The aim of this search is to identify, among 13 crystals that contain nickel, one whose longitudinal speed of sound equals 6.033 km/s to within 0.070 km/s. Each candidate was calculated individually with MACE at the MACE-MPA-0 level.

Each candidate's mean nearest-neighbour distance is already known from earlier calculations, and the values are tabulated as follows.

| candidate | structure | mean nearest-neighbour distance (Å) |
|---|---|---|
| NiCu2Pd3Sn2 | Pmmm | 2.7268 |
| Ni2AgSn | Pmm2 | 2.6804 |
| Ni2Rh | CdI2 type | 2.5231 |
| Fe2Co2Ni | R3m | 2.4938 |
| Co3Ni2Si10 | Immm | 2.3219 |
| Co3NiRh | Imm2 | 2.4545 |
| Ni2PdPt | Cmmm | 2.6298 |
| TiFeNi3Pt3 | P-4m2 | 2.6225 |
| In2Ni3Sn | P6/mmm | 2.6355 |
| TiFe3NiPt | Amm2 | 2.5888 |
| Ni12Pd2Pt | C2/m | 2.4922 |
| Co2Ni3Cu | Cm | 2.4552 |
| FeCoNi6 | Pmm2 | 2.4845 |

For crystals that contain nickel, earlier calculations indicate that the longitudinal speed of sound is mostly lower where the mean nearest-neighbour distance is larger. This relation informed the order in which candidates were examined. We began with TiFe3NiPt, obtaining a longitudinal speed of sound of 5.039 km/s. The value lies below the target. The next candidate, Co2Ni3Cu, has a smaller mean nearest-neighbour distance of 2.4552 Å and yields 5.770 km/s. The last two results, connected by a straight line, point to a mean nearest-neighbour distance of around 2.4071 Å. Of those remaining, Co3NiRh lies nearest at 2.4545 Å and yields 6.036 km/s. This crystal is therefore the one sought, and the search ends here.